### Finding the strain along [001] under uniaxial stress at which Al4SbP3 (P-43m) reaches a target volume per atom

At which strain along [001] under uniaxial stress does the volume per atom of Al4SbP3 (P-43m) reach 22.44 Å³, within 0.01 Å³? Calculations with AM05 in VASP 6.6.1 answer this. Runs can only be done at -1, 0, +1 and +2 %. Nothing in between is available.

At 0 %, the first calculation yields 22.51 Å³. So far the result is too high. It is known that stretching a crystal usually gives it more volume. This points to −1 % as the next setting, and it gives 22.44 Å³. This meets the tolerance, which ends the search after two runs.